Which of 11 crystals that contain bismuth has a volume per atom of 12.896 Å³, within 0.700 Å³? To answer this, candidates are calculated one after another with PET-OMat-S in UPET 0.3.1. The mean atomic mass is already known for each candidate and is listed in the table below.

| candidate | mean atomic mass (u) |
|---|---|
| Cs2NaBiI6 (I4/mmm) | 125.9 |
| Ca2Bi (I4/mmm) | 96.4 |
| Sr2AlBiO6 (Fm-3m) | 50.7 |
| TaBi2SbO10 (P4mm) | 62.9 |
| GaIn4Bi2P3 (Imm2) | 104.0 |
| MgCuBi (P4/nmm) | 98.9 |
| Li6CoBi2 (P-62m) | 57.6 |
| In5Bi2Sb3 (R3m) | 135.7 |
| ZnBi (Pbca) | 137.2 |
| Mg6BiAs3 (R-3m) | 58.0 |
| CaMnBiAs (I4/mmm) | 94.7 |

The next candidate was chosen using a trend from earlier results for crystals that contain bismuth: a higher mean atomic mass mostly goes with a larger volume per atom.

The first calculation, for Li6CoBi2, gives 19.522 Å³. The value lies above the target. The next candidate, Sr2AlBiO6, has a lower mean atomic mass of 50.7 u and gives 13.101 Å³. This crystal meets the target within the tolerance, which ended the search after two runs.